Aim: find among 13 crystals of space group R3m one whose maximum zone-centre phonon frequency without LO shift is 756.8 cm⁻¹, within 20.0 cm⁻¹. Candidates are run one by one with PET-MAD-S 1.6 in UPET 0.3.1. Values of bulk modulus already calculated for the candidates:

| candidate | bulk modulus (GPa) |
|---|---|
| TiNbGeC | 144.5 |
| B5As2P2N | 167.9 |
| Si5Sn3 | 64.1 |
| TaSiC2 | 207.1 |
| Sr2HgPt | 33.9 |
| CdGeN2 | 127.5 |
| GaIn4As3N2 | 76.9 |
| Al4InAs3P2 | 68.9 |
| In5SbAsP3 | 57.9 |
| ZrTa4W3C8 | 275.7 |
| Si5Ge5Sn2C2 | 83.6 |
| Ga4InSb3As2 | 51.8 |
| GaAlAs2 | 66.5 |

For crystals of space group R3m, earlier data show a higher maximum zone-centre phonon frequency without LO shift mostly accompanying a higher bulk modulus. That trend informs which candidate comes next. Starting with GaAlAs2: 361.8 cm⁻¹. Too low. Moving to a higher bulk modulus, we try B5As2P2N (167.9 GPa), which gives 999.3 cm⁻¹. By a linear estimate the target sits at a bulk modulus of about 129.3 GPa, so the next candidate is CdGeN2, with 127.5 GPa, the nearest of those left. Result: 847.4 cm⁻¹. A straight line through the last two results puts the target at a bulk modulus of about 103.4 GPa. Of those left, Si5Ge5Sn2C2 (83.6 GPa) is nearest, and it gives 755.5 cm⁻¹. This crystal meets the target of 756.8 cm⁻¹, so no further candidates need checking.